## Screening of point defects in crystals that contain oxygen by substitution energy

Among 11 point defects in crystals that contain oxygen, a crystal with a substitution energy of 6.900 eV, to within 0.200 eV, was sought. Candidates were calculated one after another with SevenNet-l3i5+D3(BJ), using SevenNet. The table below gives the change in volume per atom of every candidate, as known from previous calculations.

```
candidate  crystal structure                      defect  change in volume (%)
SrSiO3                   P-1   H-doped, cell of 30 atoms                  1.10
HfSiO4              I4_1/amd  Zr-doped, cell of 36 atoms                  0.50
ScAlO3                   R32  In-doped, cell of 40 atoms                  2.60
Sr2HfSnO6               I4/m  Ga-doped, cell of 40 atoms                 -0.96
MgCdSn2O6                 R3  Sb-doped, cell of 40 atoms                  0.32
LiInO2                  R-3m   N-doped, cell of 28 atoms                  0.82
HfTi3O8                   Cm  Nb-doped, cell of 36 atoms                  1.22
GaInO3                   R32   F-doped, cell of 40 atoms                  0.99
Zr3HfO8                 Amm2  Nb-doped, cell of 24 atoms                 -0.79
Lu2TaNbO8                 P2   P-doped, cell of 24 atoms                 11.68
Zn4GeSnO8              F-43m  Bi-doped, cell of 28 atoms                  6.83
```

For point defects in crystals that contain oxygen, previous results indicated that the change in volume per atom and the substitution energy mostly rose together, those with a larger change in volume per atom having a higher substitution energy. This informed the selection.

The first calculation, for Nb-doped HfTi3O8, yielded 1.546 eV.

As the value fell short of the target, the next candidate was P-doped Lu2TaNbO8, whose change in volume per atom was larger at 11.68 %. The result was 6.923 eV.

With this result the search was complete, as the crystal met the target.